The aim was to find the pressure that brings the lattice parameter c of Si7Ge8Sn (P-4m2) to 22.471 Å, within 0.040 Å. I calculated it with PET-OMat-S in UPET. My runs can be set up at 0, 2, 4 and 6 GPa and nowhere else.

A first calculation at 0 GPa gives 22.774 Å. The current value is too high. From physics, pressure usually shortens the lattice parameters. The next setting is therefore 4 GPa, and there the value is 22.375 Å. The target lies between the results at 0 GPa and 4 GPa, so I ran 2 GPa, which lies between them. It gives 22.562 Å. Between the adjacent settings 2 GPa and 4 GPa, the results bracket 22.471 Å, but both miss it by more than the tolerance. The closest is 2 GPa, which gives 22.562 Å. Interpolating linearly, I would expect 22.471 Å at about 3.0 GPa.